Adjustment of biaxial strain in the (001) plane to reach a set minimum direct gap for Al2Ag2SeS3 (C2)

The question was at which biaxial strain in the (001) plane the minimum direct gap of Al2Ag2SeS3 (C2) would be 1.565 eV, with a tolerance of 0.010 eV. It was answered by runs with PBEsol in GPAW 26.7.0. The runs were restricted to the following settings: -3, -1.5, 0, +1.5 and +3 %.

At 0 %, the starting point, the result was 1.604 eV.

Because the value was too high and the direction of change was not yet known, -1.5 % was tried next, with a result of 1.669 eV.

The straight line through the two most recent results crossed the target near +0.9 %. At +1.5 %, the nearest available setting, the result was 1.538 eV.

The search ended without a matching setting. Between 0 % and +1.5 %, which were adjacent, the results bracketed 1.565 eV without either lying within the tolerance. The nearest value, 1.538 eV, belonged to +1.5 %. A straight line through both results crossed 1.565 eV near +0.9 %.

All runs were recorded in the table below, in the order in which they were carried out.

| strain (%) | minimum direct gap (eV) |
|---|---|
| 0 | 1.604 |
| -1.5 | 1.669 |
| 1.5 | 1.538 |